### La8Te (P-62m): setting the volume per atom by biaxial strain in the (11-20) plane

For La8Te (P-62m), the volume per atom depends on biaxial strain in the (11-20) plane. Which value gives 34.35 Å³, within 0.08 Å³? PBEsol calculations in VASP decide. Each run must use one of the listed settings. These are 0, +1.5, +3 and +4.5 %.

Run one is at 0 %. It yields 33.80 Å³. We know that stretching a crystal usually gives it more volume. The current value is too low. This points to +1.5 % as the next setting. The result is 34.35 Å³. At +1.5 %, the result of 34.35 Å³ meets the target. In total, two runs were made.